The aim of this search is to find which of 15 crystals of space group P4/mmm has a maximum zone-centre phonon frequency without LO shift of 345.34 cm⁻¹, within 20.00 cm⁻¹. The maximum zone-centre phonon frequency without LO shift is calculated with MACE-MPA-0 in MACE 0.3.16 for one candidate at a time.

For all candidates the mean atomic mass is available in advance, as shown below.

| candidate | mean atomic mass (u) |
|---|---|
| CaTi2ZnO6 | 29.72 |
| Sr2MnCoO5 | 41.01 |
| NbGaPb2O6 | 67.30 |
| NiCu2Hg | 96.59 |
| Al4CoPtRh2 | 70.97 |
| LaLuTi2O6 | 50.56 |
| Ti4NiRu5 | 75.55 |
| BaSrGe2O6 | 46.62 |
| Ba2LaNbCu2O8 | 54.40 |
| NiCu2Ag | 73.41 |
| HfTaGe2 | 126.17 |
| Sr2RuPbO6 | 57.95 |
| K2SrSnCl6 | 49.72 |
| Fe6NiPt | 73.61 |
| Sr2GaSbO6 | 46.27 |

Earlier results suggest a useful rule for crystals of space group P4/mmm: where the mean atomic mass is higher, the maximum zone-centre phonon frequency without LO shift is mostly lower. The search followed this rule in choosing candidates.

As a starting point, HfTaGe2 is calculated, giving a maximum zone-centre phonon frequency without LO shift of 202.77 cm⁻¹.

As this is below the target, the next candidate is NiCu2Hg, whose mean atomic mass of 96.59 u is lower. Its calculation yields 197.36 cm⁻¹.

Against the rule of thumb, NiCu2Hg lies further from the target than the previous candidate. Evidently the mean atomic mass is not all that counts, and further candidates are considered. With the result too low, Ti4NiRu5 is chosen next for its lower mean atomic mass of 75.55 u. It gives 334.31 cm⁻¹.

With this result the search is complete: this crystal is the one that was looked for, and it took three runs to find it.